The question is which biaxial strain in its plane brings the maximum zone-centre phonon frequency without LO shift of MoS2 (single layer) to 492.7 cm⁻¹, within 0.8 cm⁻¹. Each run uses REBO in LAMMPS. Runs can be made at 0, +1.5, +3 and +4.5 % and at no other settings.

The first run, at +4.5 %, gives 486.6 cm⁻¹. The first run sat at the edge of the settings and fell short. Only one side is left to try. +3 % comes next and yields 493.1 cm⁻¹. This is within tolerance of the target, 492.7 cm⁻¹, and the search ends after two runs. Interpolating between runs puts exactly 492.7 cm⁻¹ at about +3.09 %.